Here we search for a formation energy of -1.0129 eV/atom, within 0.0400 eV/atom, among 11 crystals that contain silicon. Candidates are calculated one at a time with PBEsol in the unnamed plane-wave code.

Earlier calculations give the volume per atom of each candidate, listed in the table below.

| candidate | structure | volume per atom (Å³) |
|---|---|---|
| ZrSi2Ge3 | Cm | 20.18 |
| Sc2Si | P6_3/mmc | 18.44 |
| ZrTa2NbSi2 | Fmm2 | 16.50 |
| Si3Ge5Sn2 | R3m | 24.04 |
| Ni2PtRuSi4 | Pm | 13.03 |
| ZrSi2N4 | R3m | 10.37 |
| HfSiGe2O8 | Pm | 9.77 |
| MgSiAs2 | I-42d | 23.30 |
| CoCuSi4 | R-3m | 13.34 |
| Cd2SiGeAsP3 | P1 | 22.16 |
| Th2SiGe | Pmc2_1 | 24.19 |

Among crystals that contain silicon, earlier results show the formation energy mostly rising with the volume per atom: a larger volume per atom usually means a higher formation energy. This guides the search. First we calculate Ni2PtRuSi4 and obtain -0.6409 eV/atom. We need a lower result, which points to a smaller volume per atom. HfSiGe2O8, with 9.77 Å³, gives -2.3611 eV/atom. The result is below the target. We therefore pick a crystal with a larger volume per atom, ZrSi2N4 (10.37 Å³), and get -1.0199 eV/atom. This is within the tolerance, so this crystal is the one we were looking for.